# Which biaxial strain in the (0001) plane gives HfW3C2 (P6_3/mmc) the wanted in-plane stress?

The question here is at which biaxial strain in the (0001) plane the in-plane stress of HfW3C2 (P6_3/mmc) reaches −9.7 GPa, within 0.8 GPa. Calculations with PBEsol in VASP 6.6.1 answer it. One thing to be aware of is that the setting cannot be varied freely. Runs are possible at -2, -1, +1 and +2 % and at no other values.

At +1 %, the starting point, the result is 4.1 GPa. The current result is too high, and more stretching needs more tensile stress. Putting those two together, the next setting to try was −1 %. It gave −4.3 GPa.

The last two points, joined by a straight line, hit the target at about −2.3 %. The nearest setting to that is −2 %, which comes out at −9.2 GPa. That is close enough to −9.7 GPa, so no further runs were needed.